The question for C (diamond) is at which isotropic strain its shortest interatomic distance reaches 1.511 Å, within 0.007 Å. I am answering it with r2SCAN calculations in the unnamed plane-wave code. For this question I am limited to the settings -5.36, -1.7, 0 and +3.17 %, and I cannot place runs between them.

I started at 0 %, which gives 1.542 Å.
The value so far was too high. Since stretching the lattice lengthens the bonds, I moved to −1.7 %, on the side this points to, and obtained 1.516 Å.
Since this is within the tolerance, no further runs were needed.